Among 16 crystals that contain oxygen, one with a band gap of 3.29 eV, within 0.10 eV, is sought. Each candidate gets a separate HSE06 calculation in VASP. Before these calculations, all structures had been relaxed with PBE. Known mean atomic masses of the candidates:

```
candidate    structure  mean atomic mass (u)
IrWO5             Amm2                    65
Zr3HfO8           Immm                    48
TaVO5               Pm                    45
HfSnPb2O6         Pmm2                    81
CaSc2SnO6           R3                    34
BaNb2V2O11        R-3m                    38
LaSc2BiO6          R32                    53
ScAlBi2O6         Imm2                    59
Sr3HfSn2O9      P4/mmm                    55
Ba2ZrTiO6         Pmm2                    51
LaScAl2O6          R32                    33
Ba3CaMn4O12      P-3m1                    43
BaScAlB2O7          R3                    29
HfSn3O8             C2                    55
BaHfAl2O6       P4/mmm                    47
MgSnO3             R-3                    38
```

Earlier results for crystals that contain oxygen show that a higher mean atomic mass mostly goes with a smaller band gap. This guides the choice.

Candidate one is Ba2ZrTiO6, at 3.84 eV.

The value exceeds the target, which points to a higher mean atomic mass. Sr3HfSn2O9, with 55 u, gives 3.24 eV.

That matches the target of 3.29 eV, so this is the crystal sought. The search ends after two runs.